The aim is to find the number of layers at which In2SeS (P-3m1) has a band gap of 1.218 eV, to within 0.040 eV. Each run uses PBE+D3(BJ) in the unnamed code. Calculations are available only at 1, 2, 3 and 4 layers.

The first run, at 1 layer, gives 1.716 eV.

A value too high at the extreme setting leaves settings on one side only. Of these, 2 layers comes next. Its result is 1.241 eV. This meets the tolerance. The search is complete.